# Adjustment of biaxial strain in the (100) plane to meet a minimum direct gap specification for ZrP2S6 (Fdd2)

The task is to locate the biaxial strain in the (100) plane at which ZrP2S6 (Fdd2) reaches a minimum direct gap of 2.052 eV, with a tolerance of 0.005 eV. Calculations were done with PBE in CP2K 2026.2. Prior to the calculations, each structure was relaxed with PBEsol. Only the following settings can be checked: -2.4, -1.2, 0, +1.2 and +2.4 %.

Starting at 0 % yields 2.063 eV.

Since the value is too high and the direction is not yet known, a second run was made at -1.2 %. It gives 2.083 eV.

Drawing a straight line through the last two results puts the target near +0.7 %. At +1.2 %, the nearest setting available, the result is 2.037 eV.

Between 0 % and +1.2 %, which are adjacent settings, the results straddle the target of 2.052 eV. Neither falls within tolerance, so the search stops with no setting found. 0 % comes closest with 2.063 eV, and a straight line between the two results gives roughly +0.5 %.